The task is to find the share of Ba replaced by Sr at which BaF2 (fluorite) has a volume per atom of 19.623 Å³. A result within 0.200 Å³ counts. We use PET-MAD-S 1.6+D3(BJ) in UPET 0.3.1. The answer must come from the settings we can actually run. Those are 0, 25, 50, 75 and 100 %, and only those.

We start at 25 %. The result is 18.681 Å³.

Too low. We need a second point to see which way the value moves. At 0 % it is 19.600 Å³.

That meets the tolerance. No further runs are needed.